We vary the biaxial strain in the (0001) plane for MgSO (R3m). The goal is a mean nearest-neighbour distance of 1.8826 Å, within 0.0007 Å. The calculations use PBEsol in GPAW. The runs are limited to -0.8, 0, +0.8 and +1.6 %.

A first run at -0.8 % gives 1.8780 Å. Our value is too low. It is known that stretching a crystal usually moves its atoms apart. This points to 0 % as the next setting. With 0 %, the value is 1.8828 Å. This value is close enough to the target. No further runs are needed.